A target maximum zone-centre phonon frequency without LO shift among crystals of three elements

The target is a maximum zone-centre phonon frequency without LO shift of 470.7 cm⁻¹, within 20.0 cm⁻¹, and the candidates are 13 crystals of three elements. Calculations with PBEsol in the unnamed code are run for one of them at a time.

The table below gives the bulk modulus of the candidates, as found in earlier calculations.

```
candidate         structure  bulk modulus (GPa)
GaIn5P6                P3m1               68.50
ScWO4                  Cmmm              213.84
LaWO4                  Cmmm              173.31
KLuTe2                 R-3m               31.18
AlInAu6              P4/mmm              149.51
Pd6SiGe2              P-62m              187.75
BaTiSe3    cubic perovskite               67.45
Y3NbO7                 Cmcm              149.43
VSiC2                   R3m              212.46
Ti4C3N                Pm-3m              278.14
In6BSb7                  R3               46.98
Ga2In5N7                R3m              144.68
Si2Ge3C                P3m1               92.22
```

In earlier results for crystals of three elements, the bulk modulus and the maximum zone-centre phonon frequency without LO shift mostly rise together: a higher bulk modulus tends to come with a higher maximum zone-centre phonon frequency without LO shift. This informs which candidate we take.

We start with Ti4C3N, which gives 604.1 cm⁻¹. Since the value is too high, we pick a candidate with a lower bulk modulus. That is ScWO4, at 213.84 GPa, which yields 816.7 cm⁻¹. The result for ScWO4 moved away from the target, against the rule of thumb, so the bulk modulus is not all that counts. We continue with the search. We are above the target, so we move to a lower bulk modulus and take Si2Ge3C (92.22 GPa). The result is 639.2 cm⁻¹. The result exceeds the target. Next comes In6BSb7, with a lower bulk modulus of 46.98 GPa, and it gives 481.7 cm⁻¹. This is the crystal we were looking for, and the search ends here.